**Finding the biaxial strain in the (001) plane that gives AgAuPt2 (P2/m) a chosen strain normal to the plane**

For AgAuPt2 (P2/m), the biaxial strain in the (001) plane is varied until the strain normal to the plane reaches -1.6 % within 0.2 %, with each run calculated by PBEsol in VASP 6.6.1. At settings other than -1.5, -0.75, +0.75 and +1.5 %, no runs could be done.

The search begins at -1.5 %, and the result there is 1.5 %. Up to this point the value was too high. It is known that a crystal that is stretched in a plane usually gets thinner across it, so the search moved to +0.75 % and obtained -0.7 %.

The last two runs give a linear estimate of about +1.67 %. The nearest setting to this is +1.5 %, where the result is -1.5 %. The result lies close enough to -1.6 % to count as a match, and the search stopped here.